The aim is to find the strain along [001] under uniaxial stress at which the mean nearest-neighbour distance of NaBiO2 (C2/c) reaches 2.2719 Å, within 0.0005 Å, using PBE+D4 calculations in CP2K. We can run the calculations at -1.5, -0.75, 0, +0.75 and +1.5 %, and at no other settings.

Starting at 0 %, the calculation gives 2.2702 Å. At present the value is too low. Physics tells us that stretching a crystal usually moves its atoms apart, so +0.75 % comes next. Its result is 2.2716 Å. This lies within the tolerance, so the search ends here.